Among 10 crystals of two elements, a crystal is sought whose net spin moment per atom is 0.695 μB, within 0.100 μB. Each candidate is calculated in turn with r2SCAN+D3(BJ), using VASP.

The density of states near the Fermi level of every candidate is known from previous calculations and is tabulated as follows.

| candidate | structure | DOS within 0.2 eV of the Fermi level (states/eV per atom) |
|---|---|---|
| MoO2 | rutile | 0.20 |
| VTe2 | CdI2 type | 0.74 |
| MoO2 | I4_1/amd | 0.31 |
| VTe2 | P6_3/mmc | 0.17 |
| VS2 | P6_3/mmc | 0.16 |
| CoO2 | CdI2 type | 0.67 |
| GdN | rock salt | 0.03 |
| GdAs | rock salt | 0.06 |
| GdP | rock salt | 0.06 |
| CuF | I4/mmm | 0.45 |

Earlier results for crystals of two elements show that those with a higher density of states near the Fermi level mostly have a smaller net spin moment per atom. This guides the choice of candidates.

1. Starting with GdN, the result is 3.500 μB.
2. Since the result is too high, CuF is chosen next for its higher density of states near the Fermi level of 0.45 states/eV per atom. The result is 0.042 μB.
3. A linear estimate places the target at a density of states near the Fermi level of about 0.37 states/eV per atom. Among the remaining candidates, MoO2 (I4_1/amd) is nearest with 0.31 states/eV per atom, and its result is 0.666 μB.

This matches the target of 0.695 μB within the tolerance, so the search is complete.